Which of 9 crystals that contain tantalum has a density of 8.486 g/cm³, within 0.200 g/cm³? I calculate the density with PBE in VASP, one candidate at a time.

For each candidate I already have the mean atomic mass, shown in the table below.

| candidate | mean atomic mass (u) |
|---|---|
| TaWN2 (Pmc2_1) | 98.20 |
| MgHfTa2O8 (P2) | 57.72 |
| Zr2HfTaSi4 (Pmmm) | 81.78 |
| ScTaPb2O6 (Fm-3m) | 73.63 |
| TaMo (CsCl type) | 138.45 |
| KLiTa2O6 (Cmmm) | 50.39 |
| TaNb2WSi4 (R3m) | 82.87 |
| Ta2VN3 (P-6m2) | 75.81 |
| TaVMoC3 (P3m1) | 60.65 |

Among crystals that contain tantalum, earlier results show that a higher mean atomic mass mostly comes with a higher density. So I use the mean atomic mass to decide which candidate to try.

1. For TaWN2, the first candidate, I get a density of 15.316 g/cm³.
2. I need a lower value, so I go to a crystal with a lower mean atomic mass. For KLiTa2O6, with 50.39 u, I get 6.583 g/cm³.
3. A straight line through the last two results puts the target at a mean atomic mass of about 60.81 u. Of the candidates left, TaVMoC3 comes nearest (60.65 u), and it gives 9.823 g/cm³.
4. From a linear estimate through the last two results, I expect the target near a mean atomic mass of 56.42 u. The closest remaining candidate is MgHfTa2O8, at 57.72 u. It yields 8.097 g/cm³.

After four runs, I have not found the crystal I am looking for. The results so far and the rule that guided the search put its mean atomic mass between 57.72 u and 60.65 u, but none of the candidates I have not yet tried falls in that range. The closest result was for MgHfTa2O8, at 8.097 g/cm³.